Target: a Young's modulus of 154 GPa within 9 GPa. Candidates: 12 crystals of three elements. Calculations: MACE-MPA-0, MACE, one at a time.

Earlier calculations give the following values of mean nearest-neighbour distance for the candidates.

```
candidate	mean nearest-neighbour distance (Å)
Nb6CN2 (P-31m)	2.1792
Sc3AlO6 (R3)	1.9901
InAgSb2 (P-6m2)	2.9555
In2ICl (P4/mmm)	3.3967
SrRuO3 (cubic perovskite)	2.1555
Co3Ni2Si10 (I4/mmm)	2.3219
MnRuP2 (Pmn2_1)	2.3121
Mn5Ir2Mo (Amm2)	2.5408
ZrAlCu2 (Heusler)	2.7037
CoPtSi4 (I4_1/amd)	2.3699
CoNi2Cu (P3m1)	2.4768
Mg3FeF8 (Cmmm)	2.0223
```

Trend for crystals of three elements from earlier results: larger mean nearest-neighbour distance, mostly lower Young's modulus. The candidates are chosen accordingly.

Starting with Nb6CN2, the Young's modulus comes out as 245 GPa.

Too high, so a crystal with a larger mean nearest-neighbour distance is next: ZrAlCu2, with mean nearest-neighbour distance 2.7037 Å. It gives 154 GPa.

This meets the target of 154 GPa, so the search ends with this crystal.